Which of 10 crystals of two elements has a minimum direct gap of 5.4 eV, within 0.2 eV? The minimum direct gap is calculated with PBE+D3 in VASP 6.6.1, one candidate at a time. The crystal structures come from an earlier relaxation with PBE. For all candidates the mean atomic mass is known beforehand:

```
candidate           mean atomic mass (u)
SrI2 (Pnma)                       113.81
NaS2 (I-42d)                       29.04
CuBr (zinc blende)                 71.72
SnSe2 (P6_222)                     92.22
SiO2 (C222_1)                      20.03
Ga2O3 (R-3)                        37.49
SiC (zinc blende)                  20.05
Si3N4 (P6_3/m)                     20.04
SiO2 (P4_12_12)                    20.03
Ge3N4 (Fd-3m)                      39.13
```

The choice is guided by earlier results for crystals of two elements: where the mean atomic mass is higher, values of minimum direct gap are mostly lower.

The first result, for CuBr, is 0.4 eV. The value is too low, so SiO2 (C222_1) is tried next for its lower mean atomic mass of 20.03 u. It gives 5.5 eV. This is the crystal that was looked for, and the search ends.